**Which of the crystals of space group Cmmm that contain nitrogen has the wanted maximum atomic spin moment**

Goal: find, among 8 crystals of space group Cmmm that contain nitrogen, a crystal whose maximum atomic spin moment is 0.9 μB within 0.1 μB. Calculations use PBEsol in Quantum ESPRESSO, one candidate at a time. Densities of states near the Fermi level for each candidate, from earlier calculations:

```
candidate  DOS within 0.2 eV of the Fermi level (states/eV per atom)
Fe2Ni2N                                                        1.048
HfTi2CrN4                                                      0.396
Cr4CN3                                                         0.725
ZrV3N4                                                         0.692
Mn2Co2N                                                        0.725
Hf2TiVN4                                                       0.424
Mn2Zn2N                                                        0.739
Mn2Ni2N                                                        0.758
```

Previous data on crystals of space group Cmmm that contain nitrogen link a higher density of states near the Fermi level to a larger maximum atomic spin moment in most cases, and that steers which candidate comes next.

Starting with Fe2Ni2N, the result is 2.0 μB. Above target, so the next pick is Cr4CN3, whose density of states near the Fermi level, 0.725 states/eV per atom, is lower. Result: 1.6 μB. Too high. Next is Hf2TiVN4, which has a lower density of states near the Fermi level (0.424 states/eV per atom), giving 0.9 μB. This is the crystal we were looking for, so the search stops here.